There are 11 films with (100) faces to choose from. We want one whose ionisation energy is 4.3 eV, within 0.1 eV, and we calculate one candidate at a time with r2SCAN in VASP. For every candidate, the band gap is already known from earlier calculations. Here they are.

| candidate | crystal structure | film | band gap (eV) |
|---|---|---|---|
| Si5C(100) | I-4m2 | 5.4 Å, H-capped | 0.521 |
| FeHO2(100) | Pmn2_1 | 8.3 Å | 0.601 |
| BaClF(100) | P4/nmm | 6.5 Å | 5.338 |
| Si2Ge3Sn(100) | I-4m2 | 6.1 Å, H-capped | 1.264 |
| Al2O3(100) | C2/m | 17.4 Å | 5.233 |
| CaLi2SiO4(100) | I-42m | 5.0 Å | 4.037 |
| SnPb2Se3(100) | I4/mmm | 4.3 Å | 1.605 |
| Ca3H2I4(100) | I4/mmm | 8.9 Å | 3.749 |
| GaIn2SbAs2(100) | Imm2 | 8.6 Å | 1.257 |
| CsAuBr3(100) | I4/mmm | 11.5 Å | 1.083 |
| CdHgS2(100) | Pmn2_1 | 8.5 Å | 1.699 |

In earlier results for films with (100) faces, crystals with a larger band gap mostly show a higher ionisation energy. The choice of candidate follows this trend.

First in line is BaClF(100). The calculated ionisation energy is 6.0 eV. The value is above the target. We therefore choose CdHgS2(100), which has a smaller band gap of 1.699 eV, and obtain 6.1 eV. The result for CdHgS2(100) moved away from the target, against the rule of thumb. So the band gap is not all that matters. The search goes on. We are above the target, so the next crystal should have a smaller band gap. Si5C(100) fits, with 0.521 eV, and gives 4.3 eV. This is within the tolerance of the target, so this crystal is the one we were looking for.